We look for the biaxial strain in the (11-20) plane that brings the volume per atom of InSb (wurtzite) to 37.09 Å³, with a tolerance of 0.09 Å³, using PBE calculations in VASP 6.6.1. Calculations are possible at 0, +1.2, +2.4 and +3.6 %, but not at any setting in between.

At 0 %, the first calculation gives 36.53 Å³. The current value is too low, and stretching a crystal usually gives it more volume. This points towards +2.4 %, where the result is 37.73 Å³.

A linear estimate from the last two runs puts the target at about +1.1 %. The nearest setting we can use is +1.2 %, giving 37.11 Å³. This result is close enough to the target, so no further runs are needed.